We want the mean nearest-neighbour distance of TiCu (P4/nmm) to be 2.554 Å, within 0.003 Å. The question is which pressure gives this. Calculations with PET-MAD-S 1.6 in UPET 0.3.1 answer it. Only the following settings can be computed: 0, 1.5, 3 and 6 GPa.

First, a run at 0 GPa. This gives 2.582 Å.

We have a value that is too high. It is known that pressure usually brings the atoms closer together. This points to 3 GPa as the next setting. That run gives 2.563 Å.

The direction was right. The step was too small. A run at 6 GPa gives 2.546 Å.

The answer is that no available setting works. The target 2.554 Å lies between the results of the neighbours 3 GPa and 6 GPa, and both are outside the tolerance. The closest is 6 GPa, giving 2.546 Å. A straight line through the two results reaches the target near 4.6 GPa.